We are looking among 10 films that contain phosphorus for one with an ionisation energy of 6.05 eV, give or take 0.04 eV. Each candidate is calculated separately with rSCAN in GPAW 26.7.0. Structure relaxation was done first, with PBEsol, and the values here build on those structures.

For each candidate, the band gap is already known from earlier calculations, as listed here.

\begin{tabular}{lrrr}
\hline
candidate & crystal structure & film & band gap (eV) \\
\hline
BP(10-10) & wurtzite & 16.5 Å & 0.6 \\
Al2GaAsP2(010) & Imm2 & 17.6 Å & 1.3 \\
GaAlP2(100) & Pmn2\_1 & 7.7 Å & 2.2 \\
GaInP2(11-20) & R3m & 8.0 Å & 1.6 \\
AlGa2AsP2(11-20) & P3m1 & 5.9 Å & 0.6 \\
Ga4Sb2AsP(010) & Cm & 8.3 Å & 1.1 \\
AlGaInP3(11-20) & P3m1 & 7.9 Å & 1.6 \\
Al4AsP3(010) & Cm & 9.8 Å & 1.2 \\
AlP(110) & zinc blende & 11.6 Å & 1.6 \\
GaP(110) & zinc blende & 3.9 Å & 2.1 \\
\hline
\end{tabular}

Among films that contain phosphorus, a larger band gap has mostly gone with a higher ionisation energy in earlier results. That guides which candidate we try.

1. The first candidate is Ga4Sb2AsP(010), and its ionisation energy comes out as 5.11 eV.
2. Too low, which points to a larger band gap. GaAlP2(100), at 2.2 eV, gives 6.05 eV.

The search stops with this crystal, since it is the one we were looking for.